We look for the share of Sn replaced by Ge at which Sn3Se4S2 (single layer) has a mean nearest-neighbour distance of 2.4786 Å, within 0.0070 Å. The runs use PBEsol in GPAW. We can only run the calculations at 0, 33.3, 50 and 83.3 %.

We start at 0 %. The result is 2.6274 Å. After a first run at the end of the range that came out too high, only one direction is left. 50 % gives 2.5116 Å. Still short of the target. We go on to 83.3 %, which gives 2.4814 Å. This lies within the tolerance of the target. The search took three runs.